This entry records a search for the pressure at which ZrSe2 (CdI2 type) has a mean nearest-neighbour distance of 2.6516 Å, to within 0.0020 Å. All runs use PBE+D3(BJ) in GPAW. The accessible settings are limited to 0, 1.5, 3 and 4.5 GPa, and the answer is therefore confined to these values.

The first run, at 3 GPa, gave 2.6605 Å.

Given that pressure usually brings the atoms closer together, a value that is too high indicates on which side the next setting should lie. Accordingly, 4.5 GPa was chosen and gave 2.6509 Å.

The target is thus met within the tolerance, and the search concludes.

Exactly 2.6516 Å would correspond to approximately 4.39 GPa, by interpolation between the runs.